## Dependence of the band gap of Al2GaInSbAs3 (P2_1) on pressure

Sought: the pressure that gives Al2GaInSbAs3 (P2_1) a band gap of 0.760 eV ± 0.010 eV. Method: PBEsol. Program: Quantum ESPRESSO 7.5. Calculations are available only at 0, 1.5, 3, 4.5 and 6 GPa.

At 4.5 GPa, the calculation yields 0.802 eV. Too high, and with a single point the direction is undetermined. A second run at 1.5 GPa yields 0.681 eV.

The straight line through the previous two results meets the target at roughly 3.5 GPa, so the next run is at 3 GPa, the closest setting available. It gives 0.755 eV. The deviation from the target 0.760 eV is within the tolerance, so the search stops here.